## Screening crystals that contain nickel by shear modulus

The task: find one of 9 crystals that contain nickel whose shear modulus is 77 GPa, within 1 GPa. We calculate candidates one by one with EAM in LAMMPS 22 Jul 2025. Here is the volume per atom of each candidate, as known from earlier calculations.

```
candidate      structure  volume per atom (Å³)
NiAg9              P-6m2                16.685
Fe6CoNi2Pd2Pt         Cm                12.237
Co2Ni9Pt           P-3m1                11.068
FeNi4Au2            R-3m                12.968
FeCoNi2             Pmma                11.151
CoNiPt2            I-4m2                12.766
NiCuPt              P3m1                12.244
Fe3Co4Ni5         P4/mmm                11.167
Ni2PdPt             C2/m                12.838
```

Earlier data on crystals that contain nickel show a trend. Those with a larger volume per atom mostly have a lower shear modulus. We let this trend guide the search.

First we calculate FeCoNi2. We get 64 GPa. Below the target. Next comes Co2Ni9Pt, with a smaller volume per atom of 11.068 Å³. It gives 77 GPa. This crystal fits the target of 77 GPa. We end the search here.